## Picking a crystal by volume per atom from among crystals of space group I4mm

We have 10 crystals of space group I4mm, and we want the one whose volume per atom comes to 24.86 Å³, give or take 0.90 Å³. Each candidate gets its own PET-MAD-S 1.6 calculation in UPET.

To guide the choice we have the mean atomic mass for all candidates, as listed here.

```
candidate    mean atomic mass (u)
BaCa3Cl4F4                     40
Cs2SnI4BrCl                   112
MgSnPb3S5                      92
LaAl3Cu                        57
Hf2NbC2N                       81
Sc4Al2InN7                     32
Zr4Hf3C2N5                     71
WGeO5                          48
HfMoS5                         62
La4BiSb                       148
```

For crystals of space group I4mm, earlier results suggest that a higher mean atomic mass mostly goes with a larger volume per atom. That tells us which candidate to try.

Our first choice is LaAl3Cu, and we get 19.54 Å³. This is below the target. The next crystal is Zr4Hf3C2N5, whose mean atomic mass of 71 u is higher. It gives 12.20 Å³. With Zr4Hf3C2N5 we actually got further from the target, which the rule of thumb didn't predict. Clearly the mean atomic mass doesn't decide everything. With the value below the target, Cs2SnI4BrCl is tried next for its higher mean atomic mass of 112 u. The result is 41.56 Å³. A straight line through the two latest results crosses the target at a mean atomic mass of about 89 u. So we pick MgSnPb3S5, with 92 u, and get 25.19 Å³. So this crystal is the one we wanted, and we are done.